Which of 10 films that contain germanium has a work function of 4.70 eV, within 0.05 eV? We calculate the work function one candidate at a time with r2SCAN in the unnamed code. The table below gives the mean nearest-neighbour distance of each candidate, taken from earlier calculations.

```
candidate        crystal structure                    film  mean nearest-neighbour distance (Å)
VMo4Si2Ge(101)              I4/mcm                  10.8 Å                                2.526
Y2CoNiGe(100)                    –  8 Å, Co at the surface                                2.520
TiGe2(100)                    Fddd                   8.7 Å                                2.537
La3ScGe3(11-20)              P-6m2                   7.0 Å                                2.844
SrAlGe(11-20)                P-6m2                  12.9 Å                                2.782
HfNiGe(110)           half-Heusler                  10.2 Å                                2.456
Si2GeSnC2(100)                Imm2                   4.7 Å                                1.998
Ni2SiGe(100)                     –  9 Å, Ge at the surface                                2.328
LaCuAuGe2(100)               I-4m2                   6.4 Å                                2.648
Pd2SiGe(010)                Pmc2_1                   6.2 Å                                2.436
```

Previous results for films that contain germanium suggest that their work function mostly falls as the mean nearest-neighbour distance rises, being smaller where the mean nearest-neighbour distance is larger. This relation guided which candidates were tried. The first candidate is Pd2SiGe(010), whose work function comes out as 4.27 eV. The value falls short of the target, so the next candidate has a smaller mean nearest-neighbour distance. This is Ni2SiGe(100), with 2.328 Å, and it gives 4.70 eV. That places it within the tolerance, and the search concludes after two runs.